**Locating a target minimum direct gap among crystals of space group Cm**

For a set of 11 crystals of space group Cm, a candidate with a minimum direct gap of 1.04 eV, within 0.10 eV, was sought. The calculations were performed with SIESTA and PBEsol, one candidate at a time.

Earlier calculations provide the mean nearest-neighbour distance for every candidate. These values are given below.

<table>
<tr><th>candidate</th><th>mean nearest-neighbour distance (Å)</th></tr>
<tr><td>MgZnSi2O6</td><td>1.711</td></tr>
<tr><td>MgZn5O6</td><td>1.967</td></tr>
<tr><td>Al3In2P4N</td><td>2.274</td></tr>
<tr><td>LuTa2AlSe8</td><td>2.450</td></tr>
<tr><td>Sc2Ge2Te4Se</td><td>2.790</td></tr>
<tr><td>ScAl2In3N6</td><td>1.996</td></tr>
<tr><td>AlGaO3</td><td>1.834</td></tr>
<tr><td>NbVWO8</td><td>1.794</td></tr>
<tr><td>AlInP2</td><td>2.415</td></tr>
<tr><td>Al4BiSb3</td><td>2.687</td></tr>
<tr><td>Al4Sb2AsP</td><td>2.478</td></tr>
</table>

Candidates were selected with the help of earlier results for crystals of space group Cm, which show that a larger mean nearest-neighbour distance mostly coincides with a smaller minimum direct gap.

Initially, AlGaO3 was calculated, and its minimum direct gap was found to be 3.19 eV. This result is too high, so a crystal with a larger mean nearest-neighbour distance was chosen next: Al4BiSb3, whose mean nearest-neighbour distance is 2.687 Å. It gave 0.79 eV. According to a linear estimate, the target corresponded to a mean nearest-neighbour distance of about 2.598 Å. The next candidate was Al4Sb2AsP (2.478 Å), which gave 1.03 eV. With this value, the crystal sought was found, and no further candidates were examined.